Going through films with (100) faces that contain germanium for one with the wanted work function

Looking for a work function of 3.9 eV within 0.1 eV among 9 films with (100) faces that contain germanium, calculating one candidate at a time with PBEsol in Quantum ESPRESSO 7.5.

Each candidate's mean nearest-neighbour distance is known from previous calculations and listed below.

| candidate | crystal structure | film | mean nearest-neighbour distance (Å) |
|---|---|---|---|
| Ti2SiGe(100) | – | 7 Å, Ti at the surface | 2.4767 |
| TiPtGe2(100) | Pmn2_1 | 5.5 Å | 2.5404 |
| SrPd2Ge2(100) | I4/mmm | 6.6 Å | 2.6069 |
| Mn2RuGe(100) | Ama2 | 4.1 Å | 2.4728 |
| TiSiGe(100) | Fdd2 | 6.1 Å | 2.5088 |
| LaPd2Ge2(100) | I4/mmm | 6.5 Å | 2.5983 |
| NaAlGe(100) | P4/nmm | 10.4 Å | 2.7417 |
| TiVSi3Ge(100) | C2 | 6.2 Å | 2.4881 |
| TiNbSi3Ge(100) | C2 | 8.4 Å | 2.5614 |

For films with (100) faces that contain germanium, past results show mean nearest-neighbour distance and work function mostly moving in opposite directions: a larger mean nearest-neighbour distance, a smaller work function. That steers the search.

We started with TiNbSi3Ge(100). Its work function comes out at 4.4 eV.

Since the value exceeds the target, the next candidate is SrPd2Ge2(100), whose mean nearest-neighbour distance is larger at 2.6069 Å. Its result is 3.7 eV.

Drawing a straight line through the two latest points suggests a mean nearest-neighbour distance near 2.5939 Å. So next is LaPd2Ge2(100) (2.5983 Å): 4.0 eV.

That settles it: this is the crystal we were looking for.